# Adjusting the density of ZnTe (wurtzite) by biaxial strain in the (0001) plane

Calculations with PBEsol in VASP are carried out at several settings of biaxial strain in the (0001) plane in order to determine where the density of ZnTe (wurtzite) reaches 5.631 g/cm³, within 0.010 g/cm³. Runs can be carried out at -1.2, 0, +1.2 and +2.4 % only.

The search begins at 0 %, where the result is 5.733 g/cm³. The present value is too high. As stretching a crystal usually lowers its density, the appropriate next setting is +2.4 %. The calculation at this setting gives 5.535 g/cm³. The straight line through the two latest results crosses the target at about +1.2 %. Accordingly, the next run is made at +1.2 %, the closest available setting. It gives 5.633 g/cm³. The result matches the target within the tolerance, and the workflow stops after three runs.

The table below lists each of the runs described above in the sequence in which they were carried out.

| strain (%) | density (g/cm³) |
|---|---|
| 0 | 5.733 |
| 2.4 | 5.535 |
| 1.2 | 5.633 |